# Searching among crystals that contain aluminium for a prescribed shear modulus

Which of 10 crystals that contain aluminium has a shear modulus of 15.25 GPa, within 3.00 GPa? Calculations with BEEF-vdW in VASP answer this, one candidate at a time. As a starting point, the following table lists the volume per atom for each candidate, as known from earlier calculations.

| candidate | structure | volume per atom (Å³) |
|---|---|---|
| Mg2AlAgSe4 | I-42m | 26.502 |
| TiNbAl2 | P4/mmm | 16.493 |
| Y3AlO | Pm-3m | 21.250 |
| Al2CuAgTe4 | I-4 | 30.377 |
| TiAl | P4/mmm | 16.162 |
| Al4Co2AgRu | I4/mmm | 13.272 |
| AlAgTe2 | I-42d | 32.171 |
| Sr2NbAlO6 | Fm-3m | 12.176 |
| Y3Al4Ni | Im-3m | 21.276 |
| AlFe | CsCl type | 11.905 |

Earlier results for crystals that contain aluminium show that those with a larger volume per atom mostly have a lower shear modulus. This guides the choice among the candidates.

We begin with TiNbAl2, for which the calculation gives 66.74 GPa. As the last result is too high, we move to Mg2AlAgSe4, whose volume per atom is larger at 26.502 Å³, and obtain 16.77 GPa. This is the crystal that was sought, and the search ends here.